# Finding a target volume per atom among crystals of space group P4/mmm

Which of 14 crystals of space group P4/mmm has a volume per atom of 24.60 Å³, within 0.80 Å³? The volume per atom is calculated for one candidate at a time, with PBEsol in GPAW 26.7.0.

We already have the mean atomic mass for all candidates:

| candidate | mean atomic mass (u) |
|---|---|
| ZrTi3Nb2N6 | 42 |
| TiNbCN | 42 |
| TlH2F | 56 |
| Al2PN | 25 |
| ScNbGa2 | 69 |
| GaSnTe2 | 111 |
| LuNbPb2O6 | 78 |
| Nb2AgRu | 99 |
| Cd2TeSe | 108 |
| TaRuPb2O6 | 79 |
| Cs2NaSbCl6 | 62 |
| Al3Co2Rh | 50 |
| Rb2BrCl | 72 |
| Mg2CdSnSe4 | 74 |

A rule from earlier results applies to crystals of space group P4/mmm. Those with a higher mean atomic mass mostly have a larger volume per atom. So the mean atomic mass guides the choice.

First up: GaSnTe2, with a volume per atom of 27.82 Å³. Above target, so the search turns to a lower mean atomic mass. Nb2AgRu has 99 u and gives 16.27 Å³. A straight line through the last two results puts the target at a mean atomic mass of about 108 u. Of those left, Cd2TeSe comes nearest, at 108 u. It gives 24.56 Å³. This is within the tolerance. It is the crystal we were looking for.